For PtSeS (single layer), the minimum direct gap depends on biaxial strain in its plane. Which value gives 1.203 eV, within 0.020 eV? LDA calculations in GPAW decide. Each crystal structure was first relaxed with PBEsol, then used in these calculations. For this search, the available settings are 0, +1.2, +2.4 and +4.8 %. Values in between cannot be calculated.

The search begins at 0 %, with a result of 1.576 eV.

At the end of the range, the first run gave a value that is too high. That leaves settings on one side only. Next is +2.4 %, which gives 1.414 eV.

Next comes a linear estimate. The last two runs point to about +5.5 %. At +4.8 %, the closest setting, the result is 1.213 eV.

Close enough. The target of 1.203 eV is reached, and the search ends after three runs.